## Screening crystals of space group Cm for a target formation energy

One of 11 crystals of space group Cm is wanted whose formation energy is -0.274 eV/atom within 0.050 eV/atom. The formation energy comes from rev-vdW-DF2 runs in VASP 6.6.1, one crystal per run. Table: mean nearest-neighbour distance of each candidate, from earlier calculations.

```
candidate     mean nearest-neighbour distance (Å)
Sb4As2Te3Se                                  2.74
ZrSnS4                                       2.57
NbW3SeS7                                     2.43
Zr4Se5S3                                     2.59
NbWTe4                                       2.75
NbWSe4                                       2.56
Pt2Se3S                                      2.48
SnPbO2                                       2.20
Ge2Sb4Te7Se                                  2.95
Bi3SbTeSe3S2                                 2.86
Bi4Te5Se                                     2.95
```

The mean nearest-neighbour distance serves as a guide here, since earlier results for crystals of space group Cm show that a larger mean nearest-neighbour distance mostly comes with a higher formation energy.

The first candidate is Pt2Se3S, with a formation energy of -0.396 eV/atom.

The result is below the target. We move to a larger mean nearest-neighbour distance and take NbWSe4 (2.56 Å), which gives -0.707 eV/atom.

NbWSe4 gives a result further from the target than its mean nearest-neighbour distance would suggest. The mean nearest-neighbour distance is not all that counts, and the search goes on. Since that is too low, NbWTe4, with a larger mean nearest-neighbour distance of 2.75 Å, is next. Result: -0.242 eV/atom.

The crystal fits the target -0.274 eV/atom. The search is finished.